## Searching crystals that contain cadmium for a target effective electron mass

We want a crystal with an effective electron mass of 0.45 mₑ, give or take 0.01 mₑ, from a set of 9 crystals that contain cadmium. Each candidate gets its own PBEsol+D3(BJ) calculation in SIESTA. We have the minimum direct gap for all candidates from earlier calculations. They are listed here.

```
candidate	minimum direct gap (eV)
Mg6Cd2SeS7 (Cm)	2.44
NaCdCO3F (P-6m2)	2.27
RbCdF3 (cubic perovskite)	4.70
Zn3Cd3Te5S (P3m1)	0.58
KCdF3 (cubic perovskite)	4.78
ZnCd4Se5 (I-4m2)	0.77
Li2CdSnS4 (I-42m)	1.91
ZnCdCl4 (C2/m)	3.94
MgCdS2O8 (Amm2)	4.54
```

We can use a trend seen before in crystals that contain cadmium: a larger minimum direct gap mostly comes with a larger effective electron mass. It points to the next candidate.

The first candidate is Zn3Cd3Te5S. Its effective electron mass comes out at 0.10 mₑ. The value falls short, so we pick MgCdS2O8, with a larger minimum direct gap of 4.54 eV. Its result is 0.44 mₑ. That fits the target of 0.45 mₑ. The crystal is found after two runs.